**Searching crystals of space group Imm2 that contain antimony for a target minimum optical phonon frequency**

Goal: find among 9 crystals of space group Imm2 that contain antimony one with a minimum optical phonon frequency of 44 cm⁻¹ within 1 cm⁻¹. Candidates are calculated one after another using r2SCAN in VASP 6.6.1. For each candidate, the volume per atom is already known from earlier calculations. The values are:

| candidate | volume per atom (Å³) |
|---|---|
| AlIn2Sb3 | 33.2 |
| Al3Sb2As | 27.2 |
| GaIn2SbP2 | 26.6 |
| Ga3Sb2As | 26.7 |
| GaIn2SbN2 | 19.0 |
| GaIn2SbAs2 | 28.5 |
| Al2GaSb2As | 27.1 |
| In3SbAsP | 29.6 |
| Ga3SbAs2 | 24.7 |

Known trend for crystals of space group Imm2 that contain antimony: as volume per atom rises, minimum optical phonon frequency mostly falls. The choice of candidates follows this. Starting candidate: Ga3SbAs2, with 65 cm⁻¹. The value is too high, so the search moves to a larger volume per atom. AlIn2Sb3 has 33.2 Å³, and its result is 44 cm⁻¹. This is the crystal that was looked for. The search ends here.